Adjustment of biaxial strain in the (110) plane to reach the required volume per atom of Ge2SnPb (P-4m2)

The objective was a volume per atom of 29.590 Å³ (tolerance 0.020 Å³) for Ge2SnPb (P-4m2), adjusted through the biaxial strain in the (110) plane. Runs were done in VASP with PBEsol. The available runs covered -1.5, -1, -0.5 and 0 %, and nothing in between or beyond.

A first calculation at -1 % returned 29.729 Å³. It was known that stretching a crystal usually gives it more volume. As the current value was too high, the search moved to -1.5 %, which gave 29.577 Å³. That value lay within the tolerance, and the search was closed. For reference, interpolating between the runs gave about -1.457 % for exactly 29.590 Å³.